Task: find, among 13 crystals of four elements, a crystal whose maximum zone-centre phonon frequency without LO shift is 611.9 cm⁻¹ (tolerance 30.0 cm⁻¹). Method: PBEsol, program: unnamed code, one candidate per run. Previous calculations provide the mean nearest-neighbour distance of all candidates. They are collected in the following table.

```
candidate,structure,mean nearest-neighbour distance (Å)
Na2BiSbO4,C2,2.12
TaNb3CN3,P3m1,1.99
Ag2BiSbO4,C2,2.05
LiLuRhSb,F-43m,2.81
CaZrAl2O6,R32,1.93
ZrSi3Ge2N8,Cc,1.77
TiNb2CN2,Amm2,2.19
NbMo3CN3,P3m1,2.17
ZnBeTeSe,Pmm2,2.37
GaIn2AsP2,Cm,2.44
HfSi3Ge2N8,Cc,1.77
TiTaMo2Si4,Pmm2,2.55
Al6NiCuPt2,P3m1,2.47
```

For crystals of four elements, earlier results indicate that the maximum zone-centre phonon frequency without LO shift is mostly lower where the mean nearest-neighbour distance is larger. The choice of candidates follows this trend.

The search begins with Al6NiCuPt2, which gives 378.2 cm⁻¹. The value is below the target. The next candidate, Na2BiSbO4, has a smaller mean nearest-neighbour distance of 2.12 Å and yields 564.1 cm⁻¹. A line through the last two points meets the target at a mean nearest-neighbour distance of about 2.03 Å. Ag2BiSbO4, with 2.05 Å, lies closest and yields 619.5 cm⁻¹. This crystal meets the target 611.9 cm⁻¹ within the tolerance, so it is the one sought. The search ends after three runs.